# Search among crystals of three elements by Young's modulus

A Young's modulus of 476.2 GPa, within 10.0 GPa, is the target for a search among 9 crystals of three elements. Each candidate is calculated in turn with PBE in VASP. Listed below is the volume per atom of every candidate, as known from earlier calculations.

<table>
<tr><th>candidate</th><th>structure</th><th>volume per atom (Å³)</th></tr>
<tr><td>Sc4C3N</td><td>Pm-3m</td><td>12.53</td></tr>
<tr><td>Al2CuAg</td><td>P2/m</td><td>15.40</td></tr>
<tr><td>CdHgS2</td><td>P-4m2</td><td>26.55</td></tr>
<tr><td>TaSi3C4</td><td>P3m1</td><td>11.46</td></tr>
<tr><td>Al4Sb3As</td><td>Amm2</td><td>28.51</td></tr>
<tr><td>TaRuC2</td><td>P4/mmm</td><td>10.72</td></tr>
<tr><td>Al4P3N</td><td>R3m</td><td>18.13</td></tr>
<tr><td>Si3Ge3N8</td><td>R-3m</td><td>9.32</td></tr>
<tr><td>MgZnSe2</td><td>Cmmm</td><td>26.53</td></tr>
</table>

For crystals of three elements, earlier results indicate that the Young's modulus is mostly lower where the volume per atom is larger. Candidates are chosen accordingly.

1. For Al4Sb3As, the first candidate, a Young's modulus of 77.4 GPa is obtained.
2. With the result too low, Si3Ge3N8 is calculated next, as its volume per atom of 9.32 Å³ is smaller. The value obtained is 476.7 GPa.

The crystal sought is thereby found, and no further candidates are examined.